### Searching chlorine-doped crystals for a given change in volume per atom

Out of 10 chlorine-doped crystals, which one has a change in volume per atom of 1.111 %, to within 0.200 %? I calculated the candidates one by one with PBEsol in the unnamed plane-wave code.

From earlier calculations, the distance to the site's neighbours of each candidate is already known:

\begin{tabular}{lrrr}
\hline
candidate & crystal structure & defect & mean distance to neighbours (Å) \\
\hline
SnO2 & P4\_2/mnm & Cl-doped, cell of 48 atoms & 2.4389 \\
In3SbTe2 & Immm & Cl-doped, cell of 30 atoms & 3.1206 \\
Ni2SiO4 & spinel & Cl-doped, cell of 28 atoms & 2.1429 \\
CaCu2O3 & Pmmn & Cl-doped, cell of 48 atoms & 2.1073 \\
ZrO2 & rutile & Cl-doped, cell of 24 atoms & 2.5347 \\
Zr2CN & R-3m & Cl-doped, cell of 28 atoms & 2.5156 \\
HgTe & P3\_221 & Cl-doped, +2.25\% biaxial strain in the (0001) plane, cell of 24 atoms & 2.6639 \\
Mg4ZnO5 & Immm & Cl-doped, cell of 50 atoms & 2.3774 \\
CaF2 & fluorite & Cl-doped, cell of 48 atoms & 2.5936 \\
Li7BiO6 & R3 & Cl-doped, cell of 28 atoms & 2.4083 \\
\hline
\end{tabular}

Earlier results show that, for chlorine-doped crystals, those with a larger distance to the site's neighbours mostly have a smaller change in volume per atom. The choice of candidates follows this.

Starting with Cl-doped ZrO2, the calculated change in volume per atom is 3.655 %.

That is too high, so the next candidate should have a larger distance to the site's neighbours: Cl-doped HgTe, with 2.6639 Å. It gives 0.602 %.

Fitting a straight line to the last two results suggests a distance to the site's neighbours of about 2.6424 Å. Among the remaining candidates, Cl-doped CaF2 (2.5936 Å) is nearest, and it gives 2.865 %.

So the search stops here without a hit. From what we have computed and the rule we followed, the distance to the site's neighbours of the wanted crystal should lie between 2.5936 Å and 2.6639 Å. None of the remaining untried candidates lies there, and the nearest value we found was 0.602 %, for Cl-doped HgTe.